The aim of this part of the work was to locate the share of Ni replaced by Pd for which the density of Ni3Sn4 (C2/m) equals 8.804 g/cm³ within a tolerance of 0.020 g/cm³. The calculations were carried out with MACE-MPA-0 in MACE 0.3.16. Since runs are possible only at 0, 33.3, 66.7, 83.3 and 100 %, the answer is restricted to these values.

An initial calculation at 0 % yields 8.435 g/cm³. With the first run at the edge of the range giving too low a value, the search could continue in one direction only, and the run at 66.7 % then gave 8.717 g/cm³.

From a linear estimate through the previous two runs, the target should lie at about 87 %. The closest setting that can be used is 83.3 %, and it gives 8.803 g/cm³. The result is thus within the tolerance, and the search concluded after three runs in total.